## Finding the biaxial strain in the (0001) plane that gives Zn2GeSnO6 (R3) a wanted in-plane stress

Using PBE in the unnamed code, the in-plane stress of Zn2GeSnO6 (R3) is calculated at several values of the biaxial strain in the (0001) plane until it comes to -4.633 GPa, within 0.600 GPa. The available settings are -1.5, -0.75, +0.75 and +1.5 %. Runs at other values are not possible.

Starting at -1.5 %, the value comes out as -5.846 GPa. The value so far is too low. Since more stretching needs more tensile stress, the next setting should lie on the side that corrects this, so the next run uses +0.75 %. It gives 2.740 GPa. The target lies between the results at -1.5 % and +0.75 %, so the next run is at -0.75 %, between them. It gives -2.864 GPa. Settings -1.5 % and -0.75 % are neighbours, and their results bracket -4.633 GPa. Neither is close enough. The nearest result comes from -1.5 % (-5.846 GPa). Linear interpolation puts the target near -1.19 %.